At which biaxial strain in the (0001) plane does NaInSe2 (R-3m) have a minimum direct gap of 2.061 eV, to within 0.005 eV? We address this with HSE06@PBE calculations in GPAW. Structural relaxation was done separately, using PBEsol. Calculations could be carried out at 0, +1.2, +2.4 and +3.6 % and at no other settings.

We begin at 0 %. The result is 2.071 eV. Since the first setting lies at one end of the range, a result that is too high leaves only one side open. The search moves to +2.4 %. This run gives 1.982 eV. The runs at 0 % and +2.4 % lie on opposite sides of the target. The next setting, +1.2 %, lies between them. It yields 2.058 eV. The search stops here. The setting +1.2 % yields 2.058 eV, meeting the target after three runs.